Looking for the biaxial strain in the (100) plane that gives W2MoSi5Ge (Cm) a volume per atom of 14.43 Å³ (within 0.03 Å³). Using MACE-MPA-0 in MACE. Settings are limited to 0, +1, +2 and +3 %. Other values cannot be run.

Started at 0 %. Result: 13.81 Å³.

Value too low at this point. Stretching a crystal usually gives it more volume, so we try +1 % next. The run gives 14.01 Å³.

A line through the last two points hits the target near +3.1 %. Closest option is +3 %. Got 14.44 Å³.

The result is within the tolerance. The search is finished after three runs.